Which of 10 crystals that contain cadmium has a minimum direct gap of 0.83 eV, to within 0.04 eV? We calculate the minimum direct gap with PBEsol in VASP 6.6.1, one candidate at a time. Earlier calculations give the following values of volume per atom for the candidates.

| candidate | structure | volume per atom (Å³) |
|---|---|---|
| Cd3HgS4 | P-4m2 | 24.981 |
| SrCdSn2P4 | I-4 | 27.608 |
| Zn5CdSe2S4 | P3m1 | 21.145 |
| Zn3CdTe3Se | Pmm2 | 27.967 |
| GaInCdS4 | P222 | 23.665 |
| CdPb3Te4 | R-3m | 31.700 |
| Al4CdSnO8 | C2/m | 11.101 |
| MgCdPb2O4 | P4mm | 16.082 |
| Cd3Se2S | R3 | 27.052 |
| Mg2ZnCdO4 | P4/mmm | 10.662 |

To choose the next candidate, we use a trend seen in earlier results for crystals that contain cadmium: where the volume per atom is larger, the minimum direct gap is mostly smaller.

We begin with Mg2ZnCdO4, for which the calculation gives 2.20 eV.

Since we are above the target, we choose a crystal with a larger volume per atom. SrCdSn2P4, at 27.608 Å³, gives 0.32 eV.

A linear estimate from the last two results points to a volume per atom of about 23.011 Å³. Of those left, GaInCdS4 is nearest at 23.665 Å³. It gives 1.49 eV.

Joining the last two results by a straight line, we expect the target at a volume per atom near 25.889 Å³. The closest remaining candidate is Cd3HgS4 (24.981 Å³), which gives 0.56 eV.

The search stops here without finding the crystal. The rule we followed, together with what we have computed, points to a volume per atom between 23.665 Å³ and 24.981 Å³, but no candidate left to try has a value there. Of the crystals examined, Cd3HgS4 came nearest, with 0.56 eV.